# Screening crystals of two elements for a target bulk modulus

One candidate at a time, PET-MAD-S 1.6 calculations in UPET give the bulk modulus of 9 crystals of two elements, until one reaches 276.8 GPa within 6.0 GPa.

From earlier calculations, the candidates have the following mean nearest-neighbour distances.

| candidate | structure | mean nearest-neighbour distance (Å) |
|---|---|---|
| WO2 | rutile | 1.964 |
| InN | rock salt | 2.326 |
| ZnS2 | Pa-3 | 2.222 |
| CdTe | rock salt | 3.045 |
| AlCu3 | Cu3Au type | 2.578 |
| Na3P | I4/mmm | 2.987 |
| AlAs | rock salt | 2.636 |
| Ti3Cu | Pm-3n | 2.559 |
| KI | CsCl type | 3.709 |

Earlier results for crystals of two elements show that those with a larger mean nearest-neighbour distance mostly have a lower bulk modulus, which guides the choice.

The first candidate is Ti3Cu, with a bulk modulus of 120.4 GPa. To raise the result, ZnS2 is chosen for its smaller mean nearest-neighbour distance of 2.222 Å. It gives 80.8 GPa. The rule of thumb fails for ZnS2, whose result moved away from the target. So the mean nearest-neighbour distance alone does not determine the outcome. The search continues. To raise the result, WO2 is chosen for its smaller mean nearest-neighbour distance of 1.964 Å. It gives 275.7 GPa. The result is within tolerance, and the search ends with this crystal after three runs.